The question addressed is which pressure brings the density of Ti2SnPbO6 (P4/mmm) to 7.129 g/cm³, within 0.010 g/cm³. Answers are obtained from r2SCAN calculations carried out in VASP. Within this study, a crystal can be evaluated at 0, 1.5, 3, 4.5 and 6 GPa only.

The search begins at 0 GPa, where the result is 7.082 g/cm³. So far the value is too low. It is known that pressure raises the density. The search therefore moves to 3 GPa, and the result is 7.190 g/cm³.

According to a linear estimate based on the last two runs, the target should be met at about 1.3 GPa. At 1.5 GPa, the nearest setting that can be used, the result is 7.136 g/cm³. The result lies within the tolerance, so the search is concluded.

The complete set of runs, arranged in the order in which they were made, is given in the table below.

| pressure (GPa) | density (g/cm³) |
|---|---|
| 0 | 7.082 |
| 3 | 7.190 |
| 1.5 | 7.136 |